### Electron–phonon coupling constant across crystals that contain tantalum: search for a target value

Which of 9 crystals that contain tantalum has an electron–phonon coupling constant of 0.34, within 0.01? We calculate the electron–phonon coupling constant for one candidate at a time with PBEsol in the unnamed code.

For each candidate, earlier calculations supply the Drude plasma energy, shown in the table that follows.

| candidate | structure | Drude plasma energy (eV) |
|---|---|---|
| TaPt | P4/nmm | 5.12 |
| TaNi | P4/nmm | 4.89 |
| TaPd | P4/nmm | 4.93 |
| Ta3Nb | Fm-3m | 9.04 |
| Ta3Ru | Fm-3m | 5.87 |
| TaAu | P4/mmm | 6.88 |
| Ta3Mo | Fm-3m | 8.53 |
| TaNb2CN2 | Amm2 | 3.66 |
| TaPd2 | Immm | 5.60 |

The search draws on earlier results for crystals that contain tantalum, which show that a higher Drude plasma energy mostly comes with a larger electron–phonon coupling constant.

We start with Ta3Mo, which gives 0.62. The result lies above the target. We move to a lower Drude plasma energy and take Ta3Ru (5.87 eV), which yields 0.25. We next calculate TaAu, whose Drude plasma energy of 6.88 eV lies nearest to the estimate of about 6.52 eV from a straight line through the last two results. It gives 0.48. This concludes the search with no crystal found. The data collected so far, together with the rule that steers the search, require Drude plasma energy between 5.87 eV and 6.88 eV for a crystal at 0.34. None of the remaining candidates meets this condition. The closest case is that of Ta3Ru, at 0.25, and the search stops after three runs.